This section searches 10 crystals of space group P-4m2 for a crystal with a maximum zone-centre phonon frequency without LO shift of 317.8 cm⁻¹, allowing a deviation of 20.0 cm⁻¹. Calculations with PET-MAD-S 1.6 in UPET are carried out for one candidate after another.

Earlier calculations give the volume per atom of each candidate, as listed in the following table.

| candidate | volume per atom (Å³) |
|---|---|
| Cd6Te5S | 33.39 |
| Y2CuAuSb4 | 23.60 |
| SiGe2Pb | 26.27 |
| In2Au2PdSb | 22.48 |
| Mg4Te3S | 30.59 |
| Zn6Te5S | 26.90 |
| Ca3Hf3Cd2C2 | 20.89 |
| Cu2AsF | 15.23 |
| YGaN2 | 14.56 |
| HfSiC2 | 12.85 |

Among crystals of space group P-4m2, a larger volume per atom has mostly gone with a lower maximum zone-centre phonon frequency without LO shift in earlier results, and the search makes use of this.

1. For the first candidate, Ca3Hf3Cd2C2, the calculated maximum zone-centre phonon frequency without LO shift is 604.0 cm⁻¹.
2. Since the result is above the target, a crystal with a larger volume per atom is chosen next. This is Mg4Te3S, whose volume per atom is 30.59 Å³, and its result is 329.4 cm⁻¹.

That result is within the tolerance, so this is the crystal that was sought.